Calculations with r2SCAN in GPAW 26.7.0 are used to find the share of Te replaced by Se at which ZnCd3Te4 (Amm2) has a lattice parameter a of 4.41 Å, to within 0.02 Å. Calculations are available for 0, 25, 50, 75 and 100 % only.

The first calculation, at 50 %, results in 4.38 Å. The value falls short of the target, but the direction of change cannot be told from a single run. A further run at 0 % gives 4.54 Å. As the target falls between the values obtained at 0 % and 50 %, 25 % is chosen next, lying between them. The result is 4.46 Å. The results for the neighbouring settings 25 % and 50 % bracket the target of 4.41 Å, and no setting in between is available. Neither is within the tolerance. 50 % is closest, with 4.38 Å. By linear interpolation the target corresponds to about 41 %.

The complete sequence of runs is given in the table below.

```
share replaced (%)  a (Å)
50                   4.38
0                    4.54
25                   4.46
```